To find which of 10 films that contain aluminium reached an electron affinity of 3.183 eV, within 0.070 eV, candidates were calculated singly with PBE0@PBE in GPAW 26.7.0. The atomic positions and cells came from an earlier relaxation with PBEsol.

Earlier calculations had already given the band gap of each candidate, as listed below.

\begin{tabular}{lrrr}
\hline
candidate & crystal structure & film & band gap (eV) \\
\hline
AlP(11-20) & wurtzite & 3.9 Å & 3.705 \\
Al2SbAs(11-20) & P3m1 & 8.4 Å & 2.510 \\
AlGaO3(0001) & R-3 & 8.8 Å & 6.279 \\
Al3GaO6(11-20) & R-3 & 7.3 Å & 5.570 \\
AlBAs2(11-20) & R3m & 7.4 Å & 1.993 \\
Al3AsP2(010) & Imm2 & 5.9 Å & 1.448 \\
Al4AsP3(010) & Cm & 3.9 Å & 3.584 \\
Al2O3(0001) & R-3c & 13.0 Å & 7.345 \\
GaAl3N4(100) & Pmn2\_1 & 6.3 Å & 4.531 \\
AlIn4SbP4(100) & I-4 & 18.7 Å & 2.233 \\
\hline
\end{tabular}

Previous calculations on films that contain aluminium had shown a tendency for the electron affinity to be smaller when the band gap was larger. That tendency guided which candidate came next. The search began with AlGaO3(0001), which gave 2.068 eV. The value was too low, pointing to a smaller band gap. The next candidate, AlP(11-20) with 3.705 eV, gave 3.155 eV. With that result, the search had found its crystal after two runs.